Which of 12 crystals that contain barium has an effective electron mass of 0.203 mₑ, within 0.030 mₑ? The effective electron mass is calculated with PBE in SIESTA, one candidate at a time. Structures were not relaxed with the method used here but earlier, with PBEsol.

Known from earlier calculations, the minimum direct gap of each candidate is given in the following table.

```
candidate       structure  minimum direct gap (eV)
Ba2TiPbO6           Fm-3m                     1.49
BaTi2PbO6              Pm                     1.99
BaSn2PbO6              Pm                     0.89
BaCaZr2O6            Amm2                     3.69
BaZr2PbO6              Pm                     3.47
BaHf2PbO6            Amm2                     3.93
Ba3Ti2O7             Fmm2                     2.27
Ba3SrZr2Pb2O12       I4mm                     0.54
Ba2ZrHfO6          P4/mmm                     3.47
BaCaTi2O6          P4/mmm                     2.10
BaHf2PbO6              Pm                     3.97
Ba2WPbO6             I4/m                     2.02
```

Among crystals that contain barium, earlier results show that a larger minimum direct gap mostly goes with a larger effective electron mass. We use this to choose the next candidate.

First, Ba2TiPbO6 is calculated, giving 0.369 mₑ.

The result is too high, so the search moves to a smaller minimum direct gap. For Ba3SrZr2Pb2O12, with 0.54 eV, the value is 0.208 mₑ.

Since the result lies within the tolerance, the search is over and this crystal is the one sought.